The task is to locate the pressure at which SiPbS4 (I-4) reaches a minimum direct gap of 1.38 eV, with a tolerance of 0.06 eV. Calculations were done with GLLB-SC in GPAW. The crystal structures had been relaxed with PBEsol before these calculations. Only the following settings can be checked: 0, 1.5, 3 and 6 GPa.

Run 1 was made at 0 GPa and gave 1.97 eV. The first run used the setting at one end of the range, and its value came out too high. Only settings on one side remain, so 1.5 GPa is next. It gives 1.71 eV. The next setting comes from a straight line through the last two runs, which hits the target at roughly 3.4 GPa. Nearest available is 3 GPa, with 1.41 eV. That is within tolerance of the target, so the search stops here.